## Dependence of the band gap of Li2TaNbO6 (Fm-3m) on pressure

The question is at which pressure the band gap of Li2TaNbO6 (Fm-3m) reaches 1.922 eV, within 0.005 eV. Calculations with PBEsol in CP2K answer it. The calculations rest on structures relaxed earlier with r2SCAN. Calculations are available only at 0, 2.5, 5, 7.5 and 10 GPa, so the answer must be chosen from these settings.

Starting at 0 GPa gives 1.897 eV.

The opening run, at the outermost setting, returned a value that is too low. The remaining candidates all lie on one side of it, so 5 GPa follows, with a result of 1.949 eV.

The last two points, joined by a straight line, meet the target at roughly 2.4 GPa. The closest available setting is 2.5 GPa, with a result of 1.924 eV.

The target of 1.922 eV is thereby reached within the tolerance, after three runs in total.

The table below lists all runs described above, in the order in which they were performed.

```
pressure (GPa)  band gap (eV)
0                       1.897
5                       1.949
2.5                     1.924
```